**Finding the strain along [0001] under uniaxial stress that gives Co2Ni2RuSi10 (R3m) a chosen mean nearest-neighbour distance**

For Co2Ni2RuSi10 (R3m), we searched for the strain along [0001] under uniaxial stress at which the mean nearest-neighbour distance equals 2.3156 Å to within 0.0008 Å, using PBEsol as implemented in VASP. Runs could be performed only at -1.2, 0, +1.2 and +2.4 %.

A first run at 0 % gives 2.3036 Å. At this point the value is too low. It is known that stretching a crystal usually moves its atoms apart. Following this, we chose +1.2 %, which gives 2.3092 Å.

Fitting a straight line to the last two points gives an estimate of about +2.6 %. The next run is at the nearest available setting, +2.4 %, and gives 2.3155 Å. With this, the target of 2.3156 Å is met within the tolerance, and the search is finished after three runs.